Runs with PBEsol in Quantum ESPRESSO were carried out on Mg3Pb5SeS7 (R3m) to find the biaxial strain in the (0001) plane that gives a mean nearest-neighbour distance of 2.8190 Å, within 0.0010 Å. The runs are limited to -0.8, 0, +0.8 and +1.6 %, and no other settings can be calculated.

A first run was made at 0 %, giving 2.8100 Å. Because stretching a crystal usually moves its atoms apart, a value that is too low indicates on which side the next setting should lie. The run is therefore made with +0.8 %. It gives 2.8185 Å. The value is accepted, since it falls within the tolerance of the target. The search ends after two runs.